Calculations with PBEsol in VASP, one candidate at a time, are used to find which of 12 crystals of four elements has a band gap of 1.049 eV, allowing 0.090 eV.

Each candidate's mean nearest-neighbour distance has been calculated before, and those values are collected below.

```
candidate   structure  mean nearest-neighbour distance (Å)
ZnCdHgS3           C2                                2.405
La2TiCoO6      P4/mmm                                2.050
Al4Ni2CuIr       Pmm2                                2.487
TiGe2S2O4          P1                                1.859
KLuMgH6          P3m1                                2.009
In2CuSbS2       I-4m2                                2.477
Ba2ZrHfN4        P4mm                                2.223
AlAgPtRu        F-43m                                2.666
Li3InH8N4         I-4                                1.332
CaSiSnO5         C2/c                                1.799
ZrW2MoN4         P3m1                                2.171
Zr2GePbO6      P4/mmm                                2.220
```

Past results for crystals of four elements suggest that a larger mean nearest-neighbour distance mostly comes with a smaller band gap. The search leans on that tendency when picking candidates. The calculation begins with CaSiSnO5 and returns 3.411 eV. Since the value is above the target, the search moves to a crystal with a larger mean nearest-neighbour distance, namely AlAgPtRu (2.666 Å), which gives 0.000 eV. Following a straight line through the last two points leads to a mean nearest-neighbour distance of about 2.399 Å. The best match left is ZnCdHgS3, with 2.405 Å, and the calculation returns 0.750 eV. Drawing a straight line through the two latest results suggests a mean nearest-neighbour distance of roughly 2.301 Å. The nearest remaining candidate is Ba2ZrHfN4, at 2.223 Å, which yields 0.991 eV. That is within the tolerance, so this crystal is the one the search was looking for, found after four runs.